The target was a film height of 6.24 Å for ReWO6 (single layer), with a tolerance of 0.01 Å, and the setting to find was the biaxial strain in its plane. All runs used PET-MAD-S 1.6 in UPET 0.3.1. The calculations could only be run at 0, +1.2, +2.4 and +4.8 %.

The starting point was +4.8 %, and the run there gave 6.10 Å. The result from the first run, made at an end setting, was too low. Because no setting existed past that end, the search could only continue in one direction, and +1.2 % gave 6.24 Å. With that run inside the tolerance, the search was complete after two runs.